**Search for a given effective electron mass among crystals that contain selenium**

Among 10 crystals that contain selenium, the one sought has an effective electron mass of 0.259 mₑ, allowing 0.020 mₑ. Its effective electron mass is obtained candidate by candidate with rev-vdW-DF2 in CP2K. Relaxed structures served as input, obtained beforehand with PBE. Earlier calculations give the band gap of each candidate, as listed below.

```
candidate           band gap (eV)
Zn4TeSe3 (P-43m)              0.8
Zn3CdHgPbSe6 (Cm)             0.9
Zn4Te3Se (P-43m)              0.8
Pb4Te2SeS (Pmm2)              0.4
Zn3Hg2PbSe6 (Cm)              1.0
KSbSe2 (P2/c)                 1.0
Zn3Cd2PbSe6 (Cm)              1.1
AgAuSe (Cmme)                 1.3
GePb3Te2SeS (Pmm2)            0.5
NaAuSe (Cmme)                 1.7
```

The choice is guided by earlier results for crystals that contain selenium: those with a larger band gap mostly have a larger effective electron mass.

The first candidate is Zn4TeSe3, with an effective electron mass of 0.071 mₑ. With the result too low, Zn3Cd2PbSe6 is chosen for its larger band gap of 1.1 eV. It returns 0.283 mₑ. With the result too high, Zn3Hg2PbSe6 is chosen for its smaller band gap of 1.0 eV. It returns 0.268 mₑ. Here the crystal that was looked for is found, and no further candidates are needed.